Which pressure gives Li2AuSn (F-43m) the wanted bulk modulus

Using UPET with PET-OMAD-S, we vary the pressure for Li2AuSn (F-43m) until its bulk modulus comes to 61 GPa, within 4 GPa. We can run the calculation at 0, 4, 8 and 16 GPa, but not at any other setting.

The first run, at 4 GPa, gives 82 GPa. The first value is too high, and one point gives no direction. The run at 8 GPa returns 101 GPa.

Drawing a straight line through the last two points gives about -0.4 GPa. The nearest setting we can use, 0 GPa, yields 63 GPa. With this, the target is met and the search is complete.